To determine the share of In replaced by Sc at which In2O3 (Pbcn) attains a lattice parameter a of 7.8355 Å, within 0.0100 Å, a series of SCAN calculations was carried out in VASP. Calculations are available only at 0, 25, 50, 75 and 100 %, so the search is confined to these settings.

A first run at 0 % produces 7.9847 Å. With the first run placed at one end of the range of settings and its result too high, the remaining candidates all lay on one side, and the following run, at 50 %, gave 7.8738 Å. The straight line connecting the two latest results crosses the target at about 67 %, and the nearest available choice, 75 %, gives 7.8094 Å. The neighbouring settings 50 % and 75 % enclose the target of 7.8355 Å, yet both results miss it by more than the tolerance. The best available choice is therefore 75 %, which gives 7.8094 Å. A straight line between the two results meets the target near 65 %.

The complete series of runs, in the order in which it was carried out, is given in the following table.

| share replaced (%) | a (Å) |
|---|---|
| 0 | 7.9847 |
| 50 | 7.8738 |
| 75 | 7.8094 |